At which biaxial strain in the (010) plane does B6PN5 (Cm) reach a volume per atom of 6.840 Å³, within 0.020 Å³? Runs with GFN1-xTB in tblite answer this. Only -2, -1, 0, +1 and +2 % are open for calculation.

Run 1: 0 %, result 6.885 Å³.

As stretching a crystal usually gives it more volume, a value that is too high calls for a step toward -1 %. That run gives 6.769 Å³.

Result of the search: no setting fits. The neighbours -1 % and 0 % bracket 6.840 Å³, but both lie outside the tolerance. Closest is 0 % with 6.885 Å³. A straight line through both results crosses 6.840 Å³ at roughly -0.4 %.